The aim is to identify, among 10 crystals that contain titanium, a crystal whose density of states near the Fermi level is 1.49 states/eV per atom within 0.04 states/eV per atom. Calculations with vdW-DF2 in SIESTA are performed on one candidate at a time. The calculations rest on crystal structures obtained beforehand by relaxation with r2SCAN. Each candidate's mean atomic mass has been determined previously and is shown below.

| candidate | structure | mean atomic mass (u) |
|---|---|---|
| TiBiO3 | R-3c | 61 |
| HfTi4C2N3 | R3m | 44 |
| Hf2TiNbN4 | I-4m2 | 69 |
| HfTiMo2C4 | C2/m | 58 |
| HfTi3Si4 | Pmmm | 54 |
| HfTiWC | P-6m2 | 106 |
| TiW | R-3m | 116 |
| Ti2Ir | I4/mcm | 96 |
| Ti4C3 | Cmmm | 33 |
| TiVSi4 | F222 | 35 |

Earlier results for crystals that contain titanium show that those with a higher mean atomic mass mostly have a higher density of states near the Fermi level, and this tendency guides the choice of candidates.

Starting with HfTiWC, the calculated density of states near the Fermi level amounts to 0.96 states/eV per atom.

Because this value is below the target, the next calculation concerns TiW, whose mean atomic mass is higher, at 116 u. It returns 1.51 states/eV per atom.

With this value the search is complete, as this crystal meets the requirement.